Among 10 films with (100) faces, we look for a minimum direct gap of 4.0 eV. Anything within 0.1 eV will do. The minimum direct gap comes from PBEsol calculations in the unnamed code, done for one candidate after another.

Before we start, here is the mean nearest-neighbour distance of each candidate, taken from earlier calculations.

```
candidate         crystal structure    film  mean nearest-neighbour distance (Å)
TiWO5(100)                   Pmn2_1   3.8 Å                                1.778
Cd3SeS2(100)                   Imm2   8.4 Å                                2.490
SnPb2Se3(100)                  Immm   8.5 Å                                2.791
InTlS2(100)                  I4/mcm  11.6 Å                                2.677
InAg2BS4(100)                   I-4  11.1 Å                                2.115
BaSrCa2Sb2O(100)               I4mm   4.8 Å                                2.688
TiO2(100)                  P4_2/mnm   9.2 Å                                1.843
CaLi2SiO4(100)                I-42m  10.0 Å                                1.791
Sr2TiO4(100)                 I4/mmm   7.7 Å                                2.067
Ga3Bi2P(100)                   Imm2   4.2 Å                                2.444
```

Among films with (100) faces, a larger mean nearest-neighbour distance mostly goes with a smaller minimum direct gap. This guides our choice.

We begin with Sr2TiO4(100). Its calculated minimum direct gap is 2.7 eV. To bring the value up, the next candidate has a smaller mean nearest-neighbour distance: CaLi2SiO4(100) (1.791 Å). The result is 3.9 eV. So this is the crystal that matches the target of 4.0 eV. The search ends.